Calculations with LDA in CP2K are made for one candidate at a time, to find which of 9 crystals of space group I-4 has an effective electron mass of 0.080 mₑ within 0.010 mₑ. Earlier calculations give the following values of the minimum direct gap for the candidates.

| candidate | minimum direct gap (eV) |
|---|---|
| YInAg2Se4 | 0.93 |
| AlGaAg2Se4 | 0.57 |
| ScAl2InN4 | 3.01 |
| AlGaAg2S4 | 1.30 |
| MgAg2GeSe4 | 0.34 |
| Zr2SiGeO8 | 4.22 |
| YInAg2Te4 | 1.08 |
| ZnCuAgGeS4 | 0.35 |
| YInAg2S4 | 1.30 |

It is known from earlier results for crystals of space group I-4 that the effective electron mass is mostly larger when the minimum direct gap is larger. The search is directed accordingly. For YInAg2Te4, taken first, the effective electron mass is found to be 0.193 mₑ. Since the target has been exceeded, YInAg2Se4 is chosen for its smaller minimum direct gap of 0.93 eV, and it gives 0.179 mₑ. This is too high, so a crystal with a smaller minimum direct gap is taken next: AlGaAg2Se4, with 0.57 eV. It gives 0.075 mₑ. This crystal matches the target of 0.080 mₑ, and the search is stopped.